The transverse strain of HfTiSn2O6 (Amm2) depends on the strain along [001] under uniaxial stress. Runs with PET-MAD-S 1.6 in UPET are used to find where it comes to 0.421 %, within 0.050 %. Runs can only be done at -2.4, -1.2, +1.2 and +2.4 %. Nothing in between is available.

Starting at -1.2 %, the calculation returns 0.263 %. So far the result is too low. It is known that a crystal that is stretched in one direction usually shrinks across it. This points to -2.4 % as the next setting, and it gives 0.536 %. The search ends without a setting inside the tolerance. 0.421 % falls between the results for -2.4 % and -1.2 %. Closest: -2.4 %, with 0.536 %. Interpolating linearly between the two gives roughly -1.9 %.